The search covers 15 crystals of space group P3m1. Target: a minimum optical phonon frequency of 74.57 cm⁻¹, tolerance 4.00 cm⁻¹. Each candidate is calculated separately with PBEsol in GPAW.

Known bulk moduli of the candidates, from earlier calculations, are as follows.

```
candidate,bulk modulus (GPa)
Al3AsP2,81.7
SiGe2,77.8
CaMg2BiAs,44.7
MgZnHgTe3,42.0
SiGe3Sn2,59.9
Zn6TeSe3S2,65.7
TiMo2SiC4,207.9
YZnAgP2,95.2
TaVC,251.6
TiSi3C4,209.5
Zn2CdTe2Se,49.8
Zn3Cd3Se5S,59.1
MgHgS2,58.5
BeCd2Se3,56.8
AlNiRu,212.9
```

Guide for crystals of space group P3m1: a higher bulk modulus mostly means a higher minimum optical phonon frequency, according to earlier results.

Starting with TiSi3C4, the calculated minimum optical phonon frequency is 119.16 cm⁻¹. The result is above the target, so the next candidate has a lower bulk modulus: YZnAgP2, at 95.2 GPa. It gives 80.89 cm⁻¹. By a linear estimate from the last two results, the target lies at a bulk modulus near 76.3 GPa. SiGe2, at 77.8 GPa, is the closest remaining candidate and gives 60.60 cm⁻¹. From a straight line through the two latest results, the target corresponds to a bulk modulus of about 89.8 GPa. The next candidate is Al3AsP2, at 81.7 GPa, with a result of 74.43 cm⁻¹. The target of 74.57 cm⁻¹ is met by this crystal, and the search stops here.